We looked for the strain along the line at right angles to a shortest lattice vector under uniaxial stress at which the band gap of W2MoS6 (single layer) comes to 1.62 eV, allowing a tolerance of 0.01 eV. Each run used GFN1-xTB in tblite. Bear in mind that we can only look at 0, +0.8, +1.6 and +2.4 %, since those are the settings for which runs can be done here.

The first run, at +0.8 %, gives 1.77 eV. That is too high, and one run alone does not show which way to move, so a second run was made at 0 %. It gives 1.84 eV. From the last two runs, a linear estimate places the target at about +2.51 %. At +2.4 %, the closest available setting, the result is 1.62 eV. The search is finished: the result lies within the tolerance, reached in three runs.